Which of 12 crystals of space group I-42d has a mean nearest-neighbour distance of 1.9523 Å, within 0.0300 Å? The mean nearest-neighbour distance is calculated with BEEF-vdW in VASP 6.6.1, one candidate at a time. The mean atomic mass of each candidate is already known and is listed below.

```
candidate  mean atomic mass (u)
LiGaS2                    35.20
CdGeP2                    61.75
Mg2TeSe                   63.80
Zn2TeSe                   84.33
CuInS2                    60.62
TlAgS2                    94.09
SiO2                      20.03
ScCuS2                    43.16
CdSiP2                    50.61
GaAuS2                    82.70
AgGaS2                    60.43
GaCuS2                    49.35
```

Among crystals of space group I-42d, a higher mean atomic mass mostly goes with a larger mean nearest-neighbour distance, as earlier results show. The search uses this to pick candidates.

The first candidate is Zn2TeSe, with a mean nearest-neighbour distance of 2.5609 Å.

Above the target: the next choice is ScCuS2, with a lower mean atomic mass of 43.16 u, giving 2.3916 Å.

This is too high, so the next candidate has a lower mean atomic mass: SiO2, at 20.03 u. It gives 1.6251 Å.

From a straight line through the two latest results, the target lies at a mean atomic mass of roughly 29.90 u. We take LiGaS2, with 35.20 u, and obtain 2.3417 Å.

The search ends without a match. From the results so far and the rule that guided the search, the wanted crystal should have a mean atomic mass between 20.03 u and 35.20 u. None of the untried candidates falls in that range. The closest result is that of SiO2, with 1.6251 Å.